**Matching a target minimum direct gap within a set of crystals that contain fluorine**

We calculate the minimum direct gap of 12 crystals that contain fluorine one by one with TASK in VASP 6.6.1 until one reaches 4.0 eV within 0.2 eV. For the structures, we rely on a prior relaxation with r2SCAN. Each candidate comes with a known mean atomic mass, collected in the table below.

```
candidate	mean atomic mass (u)
ZnAgF3 (cubic perovskite)	46.05
CaF2 (P-62m)	26.02
BaF2 (P-62m)	58.44
TiZnF6 (R-3)	28.40
CaF2 (fluorite)	26.02
KZnF3 (cubic perovskite)	32.29
RbZnF3 (cubic perovskite)	41.57
ZrZnF6 (R-3)	33.82
SrF2 (P-62m)	41.87
HfZnF6 (R-3)	44.73
ZnTlF3 (cubic perovskite)	65.35
Ba2CuO2F (R-3m)	64.87
```

For crystals that contain fluorine, earlier results link a higher mean atomic mass to a mostly smaller minimum direct gap, and the search relies on this link.

We calculate Ba2CuO2F first and obtain 3.2 eV. This is too low, so we turn to a crystal with a lower mean atomic mass: ZnAgF3, with 46.05 u, which gives 4.1 eV. This crystal is the one the search looks for, so it ends here.